Target: a density of 8.91 g/cm³ for HfTiPb2O6 (Fm-3m), within 0.01 g/cm³, reached by adjusting the biaxial strain in the (001) plane. Method: PBE+U, in SIESTA 5.4.2. Within this protocol, a run can be made at each of 0, +0.75, +1.5 and +2.25 %, and at no setting outside this list.

Starting at 0 %, the result is 9.00 g/cm³.

So far the result is too high. It is known that stretching a crystal usually lowers its density. The search therefore continues with +0.75 %, and the calculation returns 8.91 g/cm³. The result lies close enough to the target of 8.91 g/cm³, and the search stops after two runs.